The question for ScAuGe (P6_3mc) is which pressure gives a lattice parameter a of 4.273 Å within 0.004 Å. Runs with WC in Quantum ESPRESSO 7.5 settle it. The setting can take the values 0, 2.5, 5 and 10 GPa, and runs at intermediate settings are not possible.

A first run at 0 GPa yields 4.314 Å. So far the result is too high. It is known that pressure usually shortens the lattice parameters. This points to 2.5 GPa as the next setting, which yields 4.292 Å.

A linear estimate from the last two runs puts the target near 4.7 GPa. We run at 5 GPa, the closest available setting, and obtain 4.271 Å. The target is reached at 5 GPa, where the value is 4.271 Å.